One at a time, 9 crystals of four elements are calculated with LDA in GPAW until one has an effective electron mass of 7.17 mₑ, within 0.02 mₑ. Geometries come from an earlier relaxation with PBE. The minimum direct gap of every candidate is already known from earlier calculations. The values are these.

| candidate | structure | minimum direct gap (eV) |
|---|---|---|
| YAl3Ga2N6 | Cm | 2.7 |
| GaAuGeSe4 | I-4 | 0.4 |
| Al2Ga2InP5 | Imm2 | 1.3 |
| Li2TaOF5 | P3_1 | 4.7 |
| MgPbTeSe | P3m1 | 1.8 |
| AlGa2InP4 | Pm | 1.1 |
| Cd2PbSe2S | I-4m2 | 0.9 |
| YScAl2O6 | P-3m1 | 4.0 |
| La2LuAlO6 | P4/mmm | 1.3 |

Earlier results suggest a rule for crystals of four elements. Those with a larger minimum direct gap mostly show a larger effective electron mass, and the next candidate is picked accordingly.

1. First candidate: Al2Ga2InP5. It gives 0.35 mₑ.
2. Since the value is too low, Li2TaOF5 is chosen for its larger minimum direct gap of 4.7 eV. Its result is 7.17 mₑ.

Having found the crystal that meets the target, the search stops after two runs.